This section determines the biaxial strain in the (0001) plane at which Lu2O3 (P-3m1) has a maximum zone-centre phonon frequency without LO shift of 515 cm⁻¹, to within 2 cm⁻¹, using PBE+D3 calculations in SIESTA 5.4.2. Only a fixed set of settings could be run, namely -1.5, -0.75, 0, +0.75 and +1.5 %.

My first calculation was made at 0 % and gave 524 cm⁻¹.
Too high a value and no indication of direction led to a second run, at -1.5 %, which yielded 547 cm⁻¹.
From a straight line through the previous two runs, I estimated about +0.59 %. The nearest setting available was +0.75 %, where the value came out as 516 cm⁻¹.
This is within the tolerance, so the search ended there after three runs.

All of the calculations discussed above are summarised in the following table in order of execution.

| strain (%) | max. phonon at Γ, no LO shift (cm⁻¹) |
|---|---|
| 0 | 524 |
| -1.5 | 547 |
| 0.75 | 516 |